Finding the biaxial strain in the (11-20) plane at which HgTe (P3_221) reaches a given strain normal to the plane

Problem: find the biaxial strain in the (11-20) plane for which the strain normal to the plane of HgTe (P3_221) equals 1.2 % within a tolerance of 0.1 %. Calculations use r2SCAN in the unnamed code. Consider only -2, -1, +1 and +2 %, since runs at any other setting are not possible here.

We begin at +1 % and obtain −0.4 %. The current result is too low. It is known that a crystal that is stretched in a plane usually gets thinner across it. The search therefore moves to −1 %, which gives 0.5 %. The line through the two most recent results meets the target at roughly −2.6 %. Rounded to an available setting, this is −2 %, giving 1.2 %. The result is within the tolerance of the target value, so no further run is needed. The search took three runs.

The runs described above are listed below in the order in which they were made.

```
strain (%)  normal strain (%)
1                        −0.4
−1                        0.5
−2                        1.2
```